AlN (zinc blende): finding the strain along [001] under uniaxial stress that gives the wanted transverse strain

Using r2SCAN in the unnamed plane-wave code, I searched for the strain along [001] under uniaxial stress at which AlN (zinc blende) has a transverse strain of 0.7 %, within 0.1 %. Keep in mind that calculations could only be done for -2, -1, +1 and +2 %.

The first run, at +2 %, gives -0.7 %. The value so far is too low. Since a crystal that is stretched in one direction usually shrinks across it, the next setting to try is +1 %, which gave -0.3 %.

Still short of the target after a step the right way, so the run goes on to -1 %. It gives 0.3 %. From a linear estimate through the last two runs, the target should be near -2.3 %. The closest available setting, -2 %, gives 0.7 %. That matches 0.7 % within tolerance, so the search is done.

Here are all the runs described above, in the order I made them:

| strain (%) | transverse strain (%) |
|---|---|
| 2 | -0.7 |
| 1 | -0.3 |
| -1 | 0.3 |
| -2 | 0.7 |